The goal is a density of states near the Fermi level of 0.19 states/eV per atom, within 0.03 states/eV per atom. The candidates are 11 crystals of space group P4/nmm that contain arsenic. We compute them one by one using PBE in GPAW. Before these calculations, the crystal structures had been relaxed. The method for that was PBEsol. For each candidate, the mean atomic mass is already known. Here it is:

```
candidate,mean atomic mass (u)
SrNi2As2,71.0
LiCoAs,46.9
ZrCuSiAs,64.4
NiRhAs,78.8
KCrAs,55.3
CuAuAs,111.8
SrPd2As2,90.1
SrZn2As2,73.6
Fe2As,62.2
SrAg2As2,90.6
NaFeAs,51.3
```

For crystals of space group P4/nmm that contain arsenic, a higher mean atomic mass mostly goes with a lower density of states near the Fermi level. That is what earlier results show. So it guides which candidate we pick.

First up is LiCoAs, which gives 0.71 states/eV per atom. Too high. We move to NiRhAs, whose mean atomic mass is higher at 78.8 u. That gives 0.16 states/eV per atom. That is close enough to the target. This crystal is the one, and it took two runs to find.